Candidates among crystals of space group R-3m for a wanted minimum direct gap

Here is how I searched 8 crystals of space group R-3m for a minimum direct gap of 0.6 eV, within 0.1 eV. The runs used BLYP in SIESTA, one candidate at a time. Before these runs, the structures were relaxed with a different method, PBEsol.

Each candidate's mean atomic mass was already available:

| candidate | mean atomic mass (u) |
|---|---|
| ScAlN2 | 24.99 |
| CdPb6Se7 | 136.31 |
| B6O | 11.55 |
| ZrTiO4 | 33.85 |
| MgPb6Se7 | 130.02 |
| ZnPb6Se7 | 132.96 |
| TiSnO4 | 38.43 |
| Al4C3 | 20.57 |

Among crystals of space group R-3m, a higher mean atomic mass mostly goes with a smaller minimum direct gap. That guides the choice here. The first run was for TiSnO4. It gave a minimum direct gap of 1.6 eV. Too high. Next was MgPb6Se7, with a higher mean atomic mass of 130.02 u. The result was 0.5 eV. That matches 0.6 eV within the tolerance. This is the one. It took two runs.